# Selecting from crystals that contain tin by band gap

Among 14 crystals that contain tin, the search looks for a band gap of 1.22 eV, within 0.10 eV. Each candidate is calculated in turn with r2SCAN in GPAW. Structures were relaxed beforehand with PBE. Known mean atomic masses of the candidates:

```
candidate	mean atomic mass (u)
SnPb2Te4 (Ama2)	149.1
Ba2TiSnO6 (Fm-3m)	53.7
CaSnB2O6 (R-3)	27.6
SnP (I4mm)	74.8
SnCO4 (I-4)	32.5
Rb4SnO4 (P-1)	58.3
AlSn (C2/m)	72.8
TiSi2Ge4Sn (P-42m)	64.2
Ge2Sn3Pb (P3m1)	118.1
Zr2GeSn (P3m1)	93.4
LaFePtSn2 (I-4m2)	125.5
SnPbO3 (Amm2)	74.8
SiGe4Sn3 (P-43m)	84.3
Ge2Sn (P3m1)	88.0
```

The choice is guided by earlier results for crystals that contain tin: where the mean atomic mass is higher, the band gap is mostly smaller.

1. For Zr2GeSn, the first candidate, the result is 0.00 eV.
2. Too low. Next comes TiSi2Ge4Sn, with a lower mean atomic mass of 64.2 u, giving 0.24 eV.
3. Below the target. A lower mean atomic mass is tried with Ba2TiSnO6 (53.7 u), which gives 3.16 eV.
4. A straight line through the last two results puts the target at a mean atomic mass of about 60.7 u. Of those left, Rb4SnO4 comes nearest (58.3 u) and gives 2.66 eV.

No match found. The expected mean atomic mass runs from 58.3 u to 64.2 u, based on the results so far and the search rule. No untried candidate lies in this interval. The nearest result was that of TiSi2Ge4Sn, at 0.24 eV.